We look for the biaxial strain in its plane that brings the film height of GaIn5Se6 (single layer) to 5.21 Å within 0.01 Å, using PBE in VASP 6.6.1. The set of possible settings consists of 0, +1.2, +2.4 and +4.8 % and nothing in between.

The first run, at 0 %, gives 5.29 Å. We start at the end of the available settings, and the value comes out too high. The remaining settings all lie on one side, so we take +2.4 % next and find 5.19 Å. The runs at 0 % and +2.4 % bracket the target. We try +1.2 % in between and obtain 5.24 Å. Between the neighbouring settings +1.2 % and +2.4 % the result passes the target 5.21 Å, but neither run lands within the tolerance. Of the two, +2.4 % gives the closer value, 5.19 Å. Interpolating linearly, we place the target at roughly +1.9 %.